To find the pressure for which the mean nearest-neighbour distance of Ni4SiGe3 (Pm) is 2.3073 Å (within 0.0010 Å), I ran a series of PET-OMAD-S calculations in UPET. Only 0, 1.5, 3 and 6 GPa can be used as settings.

A first run at 0 GPa results in 2.3122 Å.

At this point the result was too high. It is known that pressure usually brings the atoms closer together, so the next run used 3 GPa and gave 2.3021 Å.

Drawing a straight line through the two most recent results puts the target at roughly 1.5 GPa. The nearest setting I can use is 1.5 GPa. It gives 2.3070 Å.

This is within the tolerance of the target, so I stopped the search here.